Which of 10 crystals of space group P-6m2 that contain nitrogen has a Debye temperature of 667.0 K, within 10.0 K? We calculate the Debye temperature one candidate at a time with PBEsol in the unnamed code.

We start from the volume per atom of each candidate, which earlier calculations provide. These values appear in the table below.

```
candidate  volume per atom (Å³)
TiNb2CN2                  10.50
TiTa2CN2                  10.51
TiTaCN                    10.52
NbMo3N4                   10.01
TiV2CN2                    8.95
HfNb5N6                   10.58
Zr2HfTaN4                 11.30
Ti3MoN4                    9.55
ZrTaNb2N4                 10.72
Sc2GaN3                   12.45
```

Among crystals of space group P-6m2 that contain nitrogen, a larger volume per atom mostly goes with a lower Debye temperature, according to earlier results. This guides which candidate we try.

The first candidate is Ti3MoN4, and its Debye temperature comes out as 846.9 K.

This is too high, so we move to a crystal with a larger volume per atom: ZrTaNb2N4, with 10.72 Å³. It gives 671.3 K.

The search therefore ends with this crystal as the one we are looking for.